Crystals that contain bismuth screened for a target Young's modulus

Among 9 crystals that contain bismuth, the task is to find one with a Young's modulus of 123.5 GPa, within 3.0 GPa. The Young's modulus is calculated with MACE-MPA-0 in MACE 0.3.16, one candidate at a time.

For each candidate, the formation energy has been calculated before. These values are collected in the table below.

\begin{tabular}{lr}
\hline
candidate & formation energy (eV/atom) \\
\hline
Ca2Bi2O5 (P2\_1/c) & -2.1218 \\
Bi4TeSO4 (Cmmm) & -1.0436 \\
InCuSnBi (P3m1) & 0.0612 \\
PtBi (NiAs type) & -0.3018 \\
AlGaBi2 (P3m1) & 0.0371 \\
NaBi3 (Cu3Au type) & -0.1535 \\
TiBiO3 (R3m) & -2.1696 \\
NaLiBi2O6 (Cmmm) & -1.2141 \\
Ba3LaBi2 (Immm) & -0.7393 \\
\hline
\end{tabular}

For crystals that contain bismuth, earlier results indicate that the Young's modulus is mostly lower where the formation energy is higher. The choice of candidates follows this trend.

First, Ca2Bi2O5 is calculated, giving 48.1 GPa.

That is too low. A candidate with a lower formation energy is needed, so TiBiO3 (−2.1696 eV/atom) comes next and gives 123.6 GPa.

With this result, the search for a crystal near 123.5 GPa is complete.